## Selecting one of the phosphorus-doped crystals by its maximum gap near the Fermi level

The search looks among 10 phosphorus-doped crystals for one with a maximum gap near the Fermi level of 0.261 eV, within 0.050 eV. Each candidate is calculated in turn with r2SCAN+rVV10 in the unnamed plane-wave code. For each candidate, the change in volume per atom was calculated earlier. These values appear below.

| candidate | crystal structure | defect | change in volume (%) |
|---|---|---|---|
| InCuO2 | R-3m | P-doped, cell of 28 atoms | 4.460 |
| Ba2In2O5 | Ima2 | P-doped, cell of 36 atoms | 3.728 |
| LiNbO3 | R-3 | P-doped, cell of 40 atoms | 6.755 |
| PbSbS2Br | C2/m | P-doped, cell of 30 atoms | -0.497 |
| Cu2ZnSnS4 | I-4 | P-doped, cell of 32 atoms | 1.103 |
| Sc2O3 | C2/m | P-doped, cell of 45 atoms | 2.897 |
| BaSr2MgGe2O8 | P-3m1 | P-doped, cell of 28 atoms | 4.467 |
| ZnGaNO | Pca2_1 | P-doped, cell of 32 atoms | 3.865 |
| WMoTe2S2 | P-6m2 | P-doped, cell of 24 atoms | -0.984 |
| CuInS2 | I-42d | P-doped, cell of 32 atoms | 0.067 |

Among phosphorus-doped crystals, a larger change in volume per atom mostly goes with a larger maximum gap near the Fermi level, according to earlier results. The search made use of this.

The search begins with P-doped InCuO2, which gives 0.783 eV. The value is too high. The search moves to a smaller change in volume per atom. P-doped Ba2In2O5, with 3.728 %, gives 0.771 eV. The result is above the target. So the next candidate has a smaller change in volume per atom: P-doped Sc2O3, at 2.897 %. It gives 1.258 eV. The value for P-doped Sc2O3 moved away from the target, against expectation. The change in volume per atom is therefore not the whole story. The search goes on. Because the result is too high, we choose P-doped PbSbS2Br next, whose change in volume per atom of -0.497 % is smaller. Its value is 0.994 eV. This is too high. A crystal with a smaller change in volume per atom is next. This is P-doped WMoTe2S2, with a change in volume per atom of -0.984 %. It gives 0.229 eV. This is the crystal that was looked for. No further crystals were checked.